Which of 15 crystals of space group P3m1 that contain sulfur has a net spin moment per atom within 0.008 μB of 0.060 μB? Candidates are calculated one by one with PBE in CP2K. Geometries come from a prior relaxation with PBE+D3(BJ). For each candidate, the density of states near the Fermi level from earlier calculations is given below.

```
candidate,DOS within 0.2 eV of the Fermi level (states/eV per atom)
VPtSe3S,0.463
TaReSe2S2,0.772
ReMo2S6,0.386
VMoSe2S2,0.271
VWSe3S,0.179
ReMoSe3S,0.585
ReMoSe2S2,0.471
NbFeS4,1.109
ReWSe2S2,0.480
ZrVSe2S2,0.358
ReWTeS3,0.427
VWTeS3,0.392
VReSe2S2,0.806
V2TeSeS2,0.562
TaFeS4,1.097
```

The candidates are crystals of space group P3m1 that contain sulfur. For such crystals of space group P3m1 that contain sulfur, earlier results link a higher density of states near the Fermi level with a smaller net spin moment per atom in most cases. The choice relies on this link.

Starting with TaReSe2S2, the result is 0.000 μB.

The result is too low, so the next candidate has a lower density of states near the Fermi level: ReMoSe3S, at 0.585 states/eV per atom. It gives 0.033 μB.

Fitting a straight line to the last two points gives a target density of states near the Fermi level near 0.432 states/eV per atom. ReWTeS3, with 0.427 states/eV per atom, is the nearest candidate left and gives 0.056 μB.

This crystal is the one that was looked for, and the search ends here.